# Tuning the volume per atom of Zn3Ni2Si (Fd-3m) by pressure

The question is at which pressure the volume per atom of Zn3Ni2Si (Fd-3m) reaches 12.773 Å³, within 0.060 Å³. Calculations with PBE in VASP answer it. Runs are available only at 0, 3, 6 and 9 GPa.

At 0 GPa, the first run gives 12.885 Å³. The last result was too high. The next setting was chosen on the side indicated by a known effect. That effect is that pressure lowers the volume per atom. With 6 GPa, the value is 12.367 Å³.

Since the target is between the results at 0 GPa and 6 GPa, the next run is at 3 GPa. It gives 12.610 Å³. No setting meets the target of 12.773 Å³. The two neighbouring settings 0 GPa and 3 GPa give results on either side of it. Both miss the tolerance. The best available setting is 0 GPa, which gives 12.885 Å³. Linear interpolation puts the target near 1.2 GPa.